The goal is the share of Zn replaced by Hg at which ZnS (zinc blende) has a density of 7.8 g/cm³, to within 0.2 g/cm³. Each run uses Stillinger-Weber in LAMMPS. The available settings are 0, 25, 50, 75 and 100 %. No others can be computed.

At 0 %, the result is 4.1 g/cm³. The value from the first run is too low. That run used an extreme setting, so every remaining setting lies on one side. We try 25 % next and get 5.2 g/cm³. A straight line through the last two runs reaches the target near 84 %. The nearest available setting is 75 %, which gives 6.9 g/cm³. The step helped but fell short. Continuing to 100 % gives 7.7 g/cm³. This is within the tolerance. The search ends.

All runs described above appear below, in order.

<table>
<tr><th>share replaced (%)</th><th>density (g/cm³)</th></tr>
<tr><td>0</td><td>4.1</td></tr>
<tr><td>25</td><td>5.2</td></tr>
<tr><td>75</td><td>6.9</td></tr>
<tr><td>100</td><td>7.7</td></tr>
</table>